# Selecting among point defects in crystals that contain tantalum by change in volume per atom

This memo describes a search among 10 point defects in crystals that contain tantalum for a crystal whose change in volume per atom is −0.8 %, within 0.1 %. Each candidate is calculated in turn with MACE-MPA-0+D3(BJ) in MACE. The table below lists the distance to the site's neighbours of every candidate, taken from earlier calculations.

| candidate | crystal structure | defect | mean distance to neighbours (Å) |
|---|---|---|---|
| LaYTa2O8 | P2 | N-doped, cell of 24 atoms | 1.8679 |
| Ta3S5 | P1 | W-doped, cell of 32 atoms | 2.4201 |
| TaBO4 | I4_1/amd | Si-doped, cell of 36 atoms | 1.5948 |
| ScTaSi2O8 | I-4m2 | In-doped, cell of 36 atoms | 1.9874 |
| YTaO4 | P2/c | Sn-doped, cell of 24 atoms | 2.1059 |
| TaNbV2O10 | Pm | 10% N | 1.5890 |
| TaNbN2 | Cm | Mo-doped, cell of 32 atoms | 2.2153 |
| TaNbO5 | Pmn2_1 | N-doped, cell of 28 atoms | 2.0312 |
| Ta3NbO10 | Cm | 10% N | 2.0143 |
| Ta2O5 | Cmmm | 8.33% Pd | 1.9948 |

Among point defects in crystals that contain tantalum, a larger distance to the site's neighbours has mostly gone together with a smaller change in volume per atom in earlier results, and the search uses this to choose the next candidate.

First, N-doped LaYTa2O8 is calculated, giving 1.4 %. The result is above the target. We therefore move to a crystal with a larger distance to the site's neighbours, namely Sn-doped YTaO4 (2.1059 Å), which gives 1.6 %. Against expectation, Sn-doped YTaO4 lies further from the target. The distance to the site's neighbours alone does not decide the outcome, so the search goes on. Since the value is too high, the next choice is W-doped Ta3S5, with a larger distance to the site's neighbours of 2.4201 Å. The result is −0.9 %. That value is close enough to −0.8 %, so this crystal is the one sought, found after three runs.